Here I determine the biaxial strain in the (0001) plane at which MgAl2O4 (R3m) reaches a volume per atom of 9.370 Å³, within 0.010 Å³, by calculation with LAK in VASP. For the calculations, I am limited to -1.5, -1, -0.5 and 0 %.

At 0 % I obtain 9.443 Å³. The result is too high. I know that stretching a crystal usually gives it more volume, so the next setting is -1 %. It gives 9.300 Å³. I draw a straight line through the last two results. It meets the target near -0.51 %, so I run at -0.5 %, the closest setting, and get 9.372 Å³. That is close enough to the target of 9.370 Å³, and I stop.